Suppose we need Nd2NiO4 (I4/mmm) with a lattice parameter c of 12.240 Å, within 0.006 Å. Which pressure achieves this? Calculations with SevenNet-l3i5 in SevenNet 0.13.0 will tell. Calculations are available only at the following settings: 0, 3, 6 and 9 GPa.

Starting at 0 GPa, the calculation yields 12.354 Å. Recall that pressure usually shortens the lattice parameters. The value so far being too high, the next run takes 3 GPa, and the result is 12.303 Å. Fitting a straight line to the last two results puts the target at roughly 6.7 GPa. Running at 6 GPa, the nearest setting, gives 12.265 Å. The linear estimate from the last two runs is about 8.0 GPa. Taking the nearest setting, 9 GPa, we find 12.241 Å. So 9 GPa is the answer, giving 12.241 Å.